### Searching among crystals of space group P4/nmm for a chosen net spin moment per atom

The question here is which of 8 crystals of space group P4/nmm has a net spin moment per atom of 0.407 μB, to within 0.040 μB. I calculated the net spin moment per atom of the candidates one after another with LDA, using FLEUR MaX-R8.1. Before these calculations, I had relaxed all structures with PBEsol. From earlier calculations, I compiled the density of states near the Fermi level of all candidates, as listed below.

```
candidate,DOS within 0.2 eV of the Fermi level (states/eV per atom)
RbMnBi,0.816
AlCo,1.073
MnAlPb,0.684
CaMnBi2,0.726
MnAlSn,0.697
SmRuSi,4.457
LaMnPS,0.666
RbMnSb,0.784
```

I chose candidates using a trend seen in earlier results for crystals of space group P4/nmm: those with a higher density of states near the Fermi level mostly also have a larger net spin moment per atom. My first calculation was for RbMnSb, giving 1.318 μB. This is too high, so I turned to a crystal with a lower density of states near the Fermi level: LaMnPS, whose density of states near the Fermi level is 0.666 states/eV per atom. It gave 0.377 μB. With this result inside the tolerance, I identified this crystal as the one sought.